My aim was a crystal with a volume per atom of 23.089 Å³, within 0.600 Å³, chosen from 9 crystals of space group C2/m that contain bismuth. I calculated each candidate's volume per atom in turn with PBEsol in GPAW. Here is the mean atomic mass of each candidate, known in advance:

```
candidate,mean atomic mass (u)
Bi2Sb2Te3Se3,128
FeRuBi2O6,67
Ca2BiSbO6,51
Y4BiAsO4,70
Li3Sn2Bi2,97
Ba2SrCaLi4Bi4,106
Cs4NiPdBi4,153
BiP6,56
BiAs6,94
```

In earlier results for crystals of space group C2/m that contain bismuth, a higher mean atomic mass is mostly paired with a larger volume per atom. I used that pattern to decide which candidate to try.

I began with Ca2BiSbO6 and got 13.861 Å³. That is too low, so next comes a crystal with a higher mean atomic mass: BiAs6, with 94 u. It gives 21.382 Å³. By a straight line through the last two points, the target should lie at a mean atomic mass near 104 u. I chose Ba2SrCaLi4Bi4 (106 u) and got 29.406 Å³. A straight line through the last two results puts the target at a mean atomic mass of about 97 u. Of the remaining candidates, Li3Sn2Bi2 comes nearest (97 u), and it gives 23.151 Å³. This crystal fits the target of 23.089 Å³, and I stopped there after four runs.